Using PBE0@PBE in GPAW 26.7.0, we calculate the electron affinity of HfSn3Se6S2 (single layer) at several values of the biaxial strain in its plane until it reaches 5.358 eV, within 0.007 eV. Before these calculations, the structures were relaxed with PBEsol, which is not the method used for the values themselves. Here the available settings are -1.5, -0.75, 0, +0.75 and +1.5 %, and results exist for no others.

Starting at -0.75 %, the result is 5.285 eV. This is too low, and with a single run it is not clear which way to go, so a second run is made at -1.5 %. It gives 5.243 eV. Taking the last two runs as points on a straight line puts the target at roughly +0.55 %. Running at +0.75 %, as near to that as the settings allow, gives 5.356 eV. With this result inside the tolerance, the search is finished.